## Selecting from films with (111) faces by minimum direct gap

Which of 8 films with (111) faces has a minimum direct gap of 1.29 eV, within 0.05 eV? We answer this one candidate at a time. Each calculation uses WC in SIESTA 5.4.2.

The mean nearest-neighbour distances below are taken from earlier calculations, one per candidate.

```
candidate,crystal structure,film,mean nearest-neighbour distance (Å)
Ag2O(111),Pn-3m,10.9 Å,2.0554
RbKS(111),–,"9 Å, K at the surface",3.3021
RbNaS(111),–,"9 Å, Na at the surface",3.2756
Rb2S(111),–,"9 Å, Rb at the surface",3.3129
Si3Br(111),–,"10 Å, H-capped, Br at the surface",2.3084
SrF2(111),fluorite,10.0 Å,2.4843
Si3Cl(111),–,"10 Å, H-capped, Cl at the surface",2.2279
Si3F(111),–,"10 Å, H-capped, F at the surface",2.0006
```

The choice rests on earlier results for films with (111) faces. There, a larger mean nearest-neighbour distance mostly comes with a larger minimum direct gap.

1. The first candidate is RbNaS(111). Its minimum direct gap comes out as 1.94 eV.
2. The result lies above the target. So we move to a smaller mean nearest-neighbour distance. SrF2(111), with 2.4843 Å, gives 6.98 eV.
3. SrF2(111) breaks the rule of thumb. Its result moved away from the target. The mean nearest-neighbour distance does not settle the matter alone. We keep searching. Since the value is above the target, we turn to Si3F(111), with a smaller mean nearest-neighbour distance of 2.0006 Å. It returns 1.28 eV.

This matches the target of 1.29 eV. The crystal sought is found after three runs.